**A search among crystals that contain nickel for a wanted value of formation energy**

The question is which of 14 crystals that contain nickel has a formation energy of -0.3936 eV/atom, within 0.0200 eV/atom. The formation energy was calculated for one candidate at a time, with PBE in VASP 6.6.1. Earlier calculations provide the mean nearest-neighbour distance for every candidate, as shown in the following table.

| candidate | mean nearest-neighbour distance (Å) |
|---|---|
| Mn2Co3Ni3 (P4mm) | 2.4956 |
| CoNi3Sn4 (R3) | 2.6528 |
| MnCoNi3Pd3 (P4mm) | 2.5690 |
| FeNiB2 (Amm2) | 1.9631 |
| FeCo2Ni (P3m1) | 2.4698 |
| Co2NiCu3 (P-3m1) | 2.4962 |
| Ti4NiCu5 (P4/mmm) | 2.6079 |
| NiAuBi2 (P-3m1) | 2.7730 |
| Ni2PdPt (I4/mmm) | 2.6349 |
| Co2NiPd (P-6m2) | 2.5048 |
| FeNiRu2Si8 (R3m) | 2.3614 |
| TaNiO4 (Cmmm) | 1.9649 |
| Ni3Au2Pd2Pt (Fmm2) | 2.6516 |
| TaNiWMo (F-43m) | 2.7112 |

Earlier results for crystals that contain nickel show that those with a larger mean nearest-neighbour distance mostly also have a higher formation energy, and this is used to guide the choice of candidates. The first candidate is Co2NiPd, with a calculated formation energy of 0.0919 eV/atom. That is too high, so the next candidate should have a smaller mean nearest-neighbour distance: FeCo2Ni, at 2.4698 Å. It gave 0.0151 eV/atom. The value is too high. Moving to a smaller mean nearest-neighbour distance, the next candidate was FeNiRu2Si8, with 2.3614 Å, and it gave -0.3099 eV/atom. Since the result is above the target, I chose a crystal with a smaller mean nearest-neighbour distance, namely TaNiO4 (1.9649 Å), which gave -1.8740 eV/atom. I have to report that the search did not turn up the crystal. From the data collected so far, and following the selection rule, its mean nearest-neighbour distance ought to lie between 1.9649 Å and 2.3614 Å. No candidate that has not yet been tried sits in that window. For reference, the closest result was -0.3099 eV/atom for FeNiRu2Si8.